## Searching crystals of space group I-42d that contain selenium for a chosen lattice parameter a

We look for the crystal among 8 crystals of space group I-42d that contain selenium whose lattice parameter a is 5.647 Å, within 0.010 Å, and calculate the lattice parameter a of one candidate at a time with HSE06 in VASP. The following table gives the known mean atomic mass of all candidates.

| candidate | mean atomic mass (u) |
|---|---|
| AlAgSe2 | 73.2 |
| InAgSe2 | 95.2 |
| GaAgSe2 | 83.9 |
| MgZnSe2 | 61.9 |
| ZnBeSe2 | 58.1 |
| Al2GeSe | 51.4 |
| ScCuSe2 | 66.6 |
| Ga2SiSe | 61.6 |

Among crystals of space group I-42d that contain selenium, a higher mean atomic mass mostly goes with a larger lattice parameter a, as earlier results show. The search uses this to pick candidates.

First in line is GaAgSe2, with a calculated lattice parameter a of 6.022 Å. To bring the result down, the next candidate is Ga2SiSe, whose mean atomic mass of 61.6 u is lower. It gives 5.678 Å. The linear estimate from the two latest results points to a mean atomic mass near 59.6 u. The closest remaining candidate is ZnBeSe2, at 58.1 u, which yields 5.446 Å. This search ends without success. Judging by the guiding rule and the results to date, the wanted crystal should show a mean atomic mass from 58.1 u to 61.6 u. The candidates not yet tried all lie outside that interval. The closest value comes from Ga2SiSe: 5.678 Å.